We determine the biaxial strain in its plane at which NiO2 (single layer) attains an ionisation energy of 8.148 eV to within 0.010 eV, using PBEsol in GPAW. Calculations are available only at -1.5, 0, +1.5 and +3 %.

We start at 0 % and obtain 8.074 eV. Too low, but a single point leaves the direction open, so a second run follows at +1.5 %. It yields 8.005 eV. The last two results, joined by a straight line, meet the target at roughly -1.6 %. At -1.5 %, the nearest setting, the calculation yields 8.146 eV. No further adjustment is required, as this result meets the tolerance.